We ask which of 12 crystals of space group P4/mmm that contain selenium has a density of 6.19 g/cm³, within 0.20 g/cm³. We compute the density for one candidate at a time with LDA in GPAW 26.7.0. Each candidate is listed with its known mean atomic mass.

| candidate | mean atomic mass (u) |
|---|---|
| Pb2SeS | 131.36 |
| CaPd5Se | 93.02 |
| GeSnSe2 | 87.32 |
| Ca2TeSe | 71.68 |
| Pb2TeSe | 155.24 |
| K2TaNbSe6 | 82.59 |
| AgSe3 | 86.20 |
| Sn2TeSe | 111.00 |
| SrMgSe2 | 67.47 |
| Ge4Se3S | 69.94 |
| Mg3ZnSe4 | 56.77 |
| Sn2SeS | 87.11 |

Earlier results for crystals of space group P4/mmm that contain selenium show that a higher mean atomic mass mostly goes with a higher density. This trend guides the choice of candidates.

1. The first candidate is Mg3ZnSe4. Its density comes out as 4.93 g/cm³.
2. This falls short of the target. The next candidate has a higher mean atomic mass. We choose K2TaNbSe6, with 82.59 u, which yields 5.48 g/cm³.
3. Fitting a straight line to the last two results gives a mean atomic mass of about 115.92 u. Of the candidates left, Sn2TeSe lies closest with 111.00 u. The calculation returns 6.63 g/cm³.
4. By a linear estimate, the target corresponds to a mean atomic mass of about 100.13 u. CaPd5Se, at 93.02 u, is the nearest remaining choice. It yields 9.57 g/cm³.
5. The result for CaPd5Se moved away from the target, against the rule of thumb. The mean atomic mass is therefore not the only factor. The search continues. Since the value is above the target, we try Sn2SeS, with a lower mean atomic mass of 87.11 u. This gives 5.96 g/cm³.
6. A straight line through the last two results puts the target at a mean atomic mass of about 87.49 u. Among the remaining candidates, GeSnSe2 comes nearest, at 87.32 u. It gives 6.21 g/cm³.

It matches 6.19 g/cm³ within the tolerance. The search ends after six runs.